# Which of the crystals of two elements has the wanted density

Using PBEsol in GPAW, we calculate the density of 11 crystals of two elements one by one until one reaches 12.677 g/cm³, within 0.400 g/cm³. The following table gives the known mean atomic mass of every candidate.

```
candidate     structure  mean atomic mass (u)
Nb3Pt             Pm-3n                   118
AlIn             P4/mmm                    71
Rb2Te      antifluorite                   100
Hg2S              Pn-3m                   144
CdAu               R-3m                   155
Al7Ru              Cmmm                    36
TaMo3              Cmmm                   117
LuNi5            P6/mmm                    78
Cs2S           P6_3/mmc                    99
PtTe          rock salt                   161
SnTe          rock salt                   123
```

Within crystals of two elements, the density has mostly been higher where the mean atomic mass is higher, according to earlier results. This rule, limited to crystals of two elements, steers the choice of candidates.

The first calculation, for Hg2S, gives a density of 6.825 g/cm³. Since the result lies below the target, we turn to a crystal with a higher mean atomic mass. This is PtTe, at 161 u, and it gives 12.906 g/cm³. This crystal meets the target of 12.677 g/cm³, and the search stops after two runs.